In this exercise, the volume per atom of 11 crystals that contain holmium is calculated candidate by candidate with PBE in VASP, until one is found at 32.9 Å³ within 0.8 Å³.

We have at our disposal the mean atomic mass of each candidate, listed in the table below.

```
candidate  structure  mean atomic mass (u)
Ho4Ti          Im-3m                141.52
Ho2O        P4_2/mnm                115.29
HoO3           P-3m1                 53.23
Ho4S          P4/mmm                138.36
HoZnO2        P4/mmm                 65.58
Ho4S            R-3m                138.36
Ho4S          P6/mmm                138.36
HoS4           Pm-3m                 58.63
Ho2Sb2N        P-62m                117.48
HoAuF4          P2/m                 72.98
HoAlTe3       P6/mmm                114.94
```

For crystals that contain holmium, earlier results indicate that the volume per atom is mostly larger where the mean atomic mass is higher. The choice of candidate is guided accordingly. For Ho4S (R-3m), the first candidate, the volume per atom is found to be 27.9 Å³. As the result is too low, we proceed to Ho4Ti, whose mean atomic mass of 141.52 u is higher. The calculation gives 32.7 Å³. The value is within the tolerance of the target, and this crystal is the one sought.